For LiCl (rock salt), we search for the biaxial strain in the (110) plane that gives a maximum zone-centre phonon frequency without LO shift of 277.9 cm⁻¹, within 3.0 cm⁻¹, using LDA as implemented in Quantum ESPRESSO 7.5. We compute this quantity only at -2, -1, 0, +1 and +2 %.

Starting at +2 %, we obtain a value of 221.7 cm⁻¹. Because the first run sits at an extreme setting and its value falls short of the target, every remaining candidate lies on one side. The next run uses +1 % and yields 225.7 cm⁻¹.

Since the step points in the right direction but is too small, the next run is at −1 %. It yields 252.7 cm⁻¹. A straight line through the last two runs reaches the target at about −2.9 %. The nearest available setting, −2 %, gives 277.3 cm⁻¹. The result meets the tolerance, and no further runs are needed.